**Searching among crystals of two elements for a chosen volume per atom**

Among 13 crystals of two elements, a crystal with a volume per atom of 21.47 Å³ is sought, with a tolerance of 0.60 Å³. Each candidate is calculated in turn, using AM05 in ABINIT. The mean atomic mass of each candidate is already known and listed below.

| candidate | mean atomic mass (u) |
|---|---|
| AlO (CsCl type) | 21.49 |
| PbF2 (fluorite) | 81.73 |
| TiTe2 (CdI2 type) | 101.02 |
| PbS (rock salt) | 119.63 |
| TiB2 (P6/mmm) | 23.16 |
| InTe (rock salt) | 121.21 |
| PtMo (WC type) | 145.52 |
| TiSe (NiAs type) | 63.42 |
| SiC (wurtzite) | 20.05 |
| WO3 (ReO3 type) | 57.96 |
| SrO (rock salt) | 51.81 |
| PdTe (NiAs type) | 117.01 |
| SnSb (CsCl type) | 120.23 |

Among crystals of two elements, a higher mean atomic mass mostly goes with a larger volume per atom, as earlier results show. The search uses this to choose the next candidate. The first candidate is SiC. Its volume per atom comes out as 10.30 Å³. Being below the target, this calls for a candidate with a higher mean atomic mass. PbF2, at 81.73 u, gives 17.35 Å³. Line through the last two results: mean atomic mass ≈ 117.78 u. Nearest candidate left is PdTe at 117.01 u. It gives 21.17 Å³. This value is within the tolerance. The search thus ends after three runs with this crystal.